Question: at which strain along [001] under uniaxial stress does the mean nearest-neighbour distance of Zr4Hf3Sn (Pmm2) reach 3.124 Å, within 0.001 Å? Answered with PBE calculations in VASP. Runs are limited to 0, +1.5, +3 and +4.5 %.

Initial setting 0 % gives 3.133 Å. First run at an extreme setting: the value is too high. All remaining settings lie on one side of it. Next is +1.5 %, with a result of 3.132 Å. Continuing in the same direction to +4.5 % gives 3.124 Å. This meets the target within the tolerance, and no further runs are needed.

The table gives every run in the order it was carried out.

```json
[
  {"strain (%)": 0, "mean nearest-neighbour distance (Å)": 3.133},
  {"strain (%)": 1.5, "mean nearest-neighbour distance (Å)": 3.132},
  {"strain (%)": 4.5, "mean nearest-neighbour distance (Å)": 3.124}
]
```